## Looking for the right mean nearest-neighbour distance among crystals that contain silver

We're looking among 12 crystals that contain silver for one with a mean nearest-neighbour distance of 2.0984 Å, to within 0.0300 Å. We work through them one by one, using PET-MAD-S 1.6 in UPET 0.3.1.

The table below gives the mean atomic mass for all candidates, known in advance.

| candidate | mean atomic mass (u) |
|---|---|
| CuAgGe2P2S2 (Pm) | 55 |
| NaAgBr2 (P3m1) | 73 |
| LiAgH2 (R-3m) | 29 |
| Li3AgB4C4 (P2/m) | 18 |
| Mg2CdAg (Heusler) | 67 |
| Ag3Au3Sn2 (Pmm2) | 144 |
| AgCl (zinc blende) | 72 |
| ScAg4 (I4/m) | 95 |
| ZnAg2SiS4 (I-4) | 55 |
| Nb2CuAg (P4mm) | 89 |
| AlCu2Ag (Imm2) | 65 |
| Ag2GePbS4 (Fmm2) | 78 |

Earlier results for crystals that contain silver show that those with a higher mean atomic mass mostly have a larger mean nearest-neighbour distance. We can use that to guide the choice.

First up is CuAgGe2P2S2: 2.2504 Å. The value being too high, the search turns to LiAgH2, which has a lower mean atomic mass (29 u). Its calculated value is 2.1004 Å. So this is the crystal we were looking for.